How the pressure sets the mean nearest-neighbour distance of Al3GaB2N6 (P3m1)

For Al3GaB2N6 (P3m1), we look for the pressure that brings the mean nearest-neighbour distance to 1.726 Å, allowing a tolerance of 0.001 Å. Each run is a PBEsol calculation in VASP. For this question, results are available only for 0, 2.5, 5 and 10 GPa.

We begin at 2.5 GPa, which gives 1.720 Å.

We know that pressure usually brings the atoms closer together. With the current value too low, this points to 0 GPa as the next setting, and the run there gives 1.725 Å. That lies close enough to the target of 1.726 Å, and the search is complete after two runs.